# Finding the biaxial strain in the (001) plane that gives CsRbO (half-Heusler) the wanted density

Question: at which biaxial strain in the (001) plane does CsRbO (half-Heusler) reach a density of 4.647 g/cm³, to within 0.006 g/cm³? The answer comes from r2SCAN calculations run in VASP. The available runs cover -1.5, -1, -0.5 and 0 %, and nothing in between or beyond.

The first run, at 0 %, gives 4.570 g/cm³.

The value so far is too low. Since stretching a crystal usually lowers its density, the next setting to try is -1 %, which gives 4.651 g/cm³.

It is within the tolerance, so the search is done after two runs.

For exactly 4.647 g/cm³, interpolation between the runs suggests about -0.951 %.